## Screening crystals of space group R3 for a target longitudinal speed of sound

Among 12 crystals of space group R3, one with a longitudinal speed of sound of 7.7 km/s ± 0.1 km/s is sought. Each candidate is calculated in turn, using PET-OMat-S in UPET.

The table lists the mean atomic mass of each candidate, known beforehand.

```
candidate   mean atomic mass (u)
Co3PtSi3Ge                  66.1
ScFeBi2O6                   61.5
NaFeBi2O6                   59.3
Zr3Ge3N8                    43.1
Fe3PdIr3                   121.5
AlGa5Sb6                    92.2
Zr3Si3N8                    33.6
Li2HfMoO6                   38.4
Ti2MnPbO6                   45.4
AlGa5N6                     38.3
Al4NiCu3                    44.7
Zr3Sn3N8                    53.0
```

Among crystals of space group R3, a higher mean atomic mass mostly goes with a lower longitudinal speed of sound, according to earlier results. The search uses this.

The first candidate is Al4NiCu3, with a longitudinal speed of sound of 5.3 km/s.

The value is too low. AlGa5N6, with a lower mean atomic mass of 38.3 u, comes next and gives 7.7 km/s.

This is the crystal that was sought. The search ends.